## Search for the pressure that gives SiPbSb2 (R3m) the wanted Fermi velocity

Calculations with rev-vdW-DF2 (VASP 6.6.1) were used to establish which pressure brings the Fermi velocity of SiPbSb2 (R3m) to 8.65 ×10⁵ m/s, with a tolerance of 0.02 ×10⁵ m/s. Only the settings 0, 1, 2 and 4 GPa were accessible in the calculations.

The first run, at 0 GPa, gives 5.11 ×10⁵ m/s.
The first run was made at one end of the available range, and its result was too low. Only settings on one side of it therefore remain, and the next run uses 1 GPa, which gives 8.53 ×10⁵ m/s.
Since the previous step helped but fell short, 2 GPa is tried next and gives 8.62 ×10⁵ m/s.
The last step went in the right direction but not far enough, so the next run is at 4 GPa, which gives 8.66 ×10⁵ m/s.
The result meets the target of 8.65 ×10⁵ m/s within the tolerance, which ends the search.

Below, the complete set of runs described in this section is given in the sequence in which they were made.

| pressure (GPa) | mean Fermi velocity (×10⁵ m/s) |
|---|---|
| 0 | 5.11 |
| 1 | 8.53 |
| 2 | 8.62 |
| 4 | 8.66 |